A screen of crystals of space group P2/m for a chosen bulk modulus

Using PET-OMat-S in UPET, the bulk modulus was computed candidate by candidate to find, among 13 crystals of space group P2/m, one at 114 GPa within 8 GPa.

Prior calculations supplied the volume per atom for the candidates, which is tabulated as follows.

```
candidate,volume per atom (Å³)
TiWCN,10.02
AlNiCu2,12.03
WMoSO9,13.50
CoNiAu2Sn4,19.99
ScInN2,12.29
ScAl2InN4,10.32
TiTaRu2,15.87
CoIr2RuSi8,14.92
NbMoAs4,17.86
TaNb2C3,11.36
LaAlAu3Si,19.86
FeNiPdPt,13.14
TiTaNb2C4,11.09
```

Previous results on crystals of space group P2/m showed the volume per atom and the bulk modulus mostly moving in opposite directions, those with a larger volume per atom having a lower bulk modulus. This guided the search. For TiTaNb2C4, calculated first, the bulk modulus came out as 284 GPa. To lower the result, we selected LaAlAu3Si, whose volume per atom of 19.86 Å³ was larger, and obtained 98 GPa. The value lay below the target, and the search moved to a smaller volume per atom. The candidate NbMoAs4, with a volume per atom of 17.86 Å³, gave 118 GPa. The result met the target of 114 GPa within the tolerance, and this crystal was taken as the one sought.